At which biaxial strain in the (0001) plane does the volume per atom of ZnSe (wurtzite) reach 23.1 Å³, within 0.1 Å³? I answered this with PBE+D3(BJ) calculations in GPAW 26.7.0. The only settings available for runs are -0.75, 0, +0.75 and +1.5 %.

I started at 0 %, which gives 22.6 Å³. The result so far is too low. Since stretching a crystal usually gives it more volume, I moved to +0.75 %, which gives 22.9 Å³. By a straight line through the two latest results the target lies at about +1.25 %. At +1.5 %, the closest available, I get 23.1 Å³. That is close enough to 23.1 Å³, so I ended the search here.